The aim is to find which of 16 crystals that contain tellurium has a band gap of 2.8 eV, within 0.2 eV. The band gap is calculated for one candidate at a time, with G0W0@PBEsol in VASP. Each crystal structure had first been relaxed using r2SCAN. The table below gives the known mean atomic mass for every candidate.

```
candidate              mean atomic mass (u)
TiRuTe (half-Heusler)                  92.2
CdTe (zinc blende)                    120.0
PbTe (rock salt)                      167.4
MgBe4CdTe6 (P3)                        78.2
YAgTeS (Pmm2)                          89.1
Mg3Be2CdTe6 (Cm)                       80.7
BaTe (rock salt)                      132.5
HgTe (P3_221)                         164.1
HfTeH2O6 (R-3)                         40.4
CdTe (rock salt)                      120.0
Mg5CdTe6 (P31m)                        83.3
HgTe (P3_121)                         164.1
ZrTeH2O6 (R-3)                         31.7
Zn4Te2SeS (P3m1)                       78.5
MgHgTe2 (R3m)                         120.0
Mg4BeCdTe6 (Cm)                        82.0
```

For crystals that contain tellurium, earlier results link mean atomic mass and band gap. Those with a higher mean atomic mass mostly have a smaller band gap. This relation guides the choice.

The first candidate is HgTe (P3_221). Its band gap comes out as 1.1 eV. Since the result is too low, CdTe (zinc blende) is chosen next for its lower mean atomic mass of 120.0 u. It yields 1.3 eV. A result that is too low calls for a lower mean atomic mass. The candidate MgBe4CdTe6 has 78.2 u. It yields 2.9 eV. The result meets the target of 2.8 eV within the tolerance. This crystal is the one sought, and the search ends after three runs.